Searching crystals of three elements for a given mean nearest-neighbour distance

Among 16 crystals of three elements, the goal is a mean nearest-neighbour distance of 2.1540 Å, within 0.0300 Å. Candidates are calculated individually with PET-OMat-S using UPET 0.3.1.

The mean atomic mass is already known for every candidate, as listed below.

```
candidate         structure  mean atomic mass (u)
NdRh3C                Pm-3m                  93.0
TiWN2                 P-3m1                  64.9
Ta2Cu5Rh               Amm2                  97.8
KMnF3      cubic perovskite                  30.2
TlNiO3                  R3c                  62.2
NiAuSi2              Pmn2_1                  78.0
AlGaO3                  R3c                  28.9
Li2CrF6            P4_2/mnm                  20.0
Y2MgTe4               P-6m2                 101.8
AlB4As5                 R3m                  44.5
CuSi2P3                P3m1                  35.4
LaZn3Si2             P6/mmm                  65.2
Al5In4Ni6                R3                  63.1
W3MoO12                Cmmm                  52.5
Nb2VN3                 C2/m                  46.5
MgAuN          half-Heusler                  78.4
```

Earlier results show that, for crystals of three elements, those with a higher mean atomic mass mostly have a larger mean nearest-neighbour distance. The choice of candidates follows this.

1. For the first calculation I took W3MoO12. The result is 1.9200 Å.
2. Since the result is too low, I moved to a crystal with a higher mean atomic mass, namely MgAuN (78.4 u), which gives 2.4173 Å.
3. The linear estimate from the last two results is a mean atomic mass of roughly 64.7 u. TiWN2, with 64.9 u, is the closest of those left, and its result is 2.1588 Å.

That is within tolerance, so this crystal is the answer to the search.